Target: a volume per atom of 8.25 Å³ (tolerance 0.02 Å³) for ThB12 (Fm-3m), adjusted through the pressure. Method: vdW-DF-cx, VASP. Within this data set, the setting takes the values 0, 2.5, 5 and 10 GPa only.

At 2.5 GPa, the first calculation yields 8.34 Å³.

It is known that pressure lowers the volume per atom. As the value so far is too high, the next run used 5 GPa and yielded 8.26 Å³.

The result agrees with the target of 8.25 Å³ within the tolerance, so no further runs were made.